SiO2 (I-42d): minimum direct gap as a function of pressure

This entry seeks the pressure at which SiO2 (I-42d) has a minimum direct gap of 7.52 eV. A deviation of 0.04 eV is accepted. The runs use HSE06@PBE in GPAW. The crystal structures had been relaxed beforehand with PBE. Only the settings 0, 2.5, 5 and 7.5 GPa are available for runs.

Starting at 2.5 GPa gives a value of 7.89 eV.

The target is lower. With one run only, the way to go is unclear. The next run is at 7.5 GPa. It gives 8.40 eV.

A straight line through the last two runs reaches the target at about -1.1 GPa. The nearest available setting is 0 GPa. It gives 7.54 eV.

The run at 0 GPa gives 7.54 eV. This is close enough to 7.52 eV. In total, three runs were needed.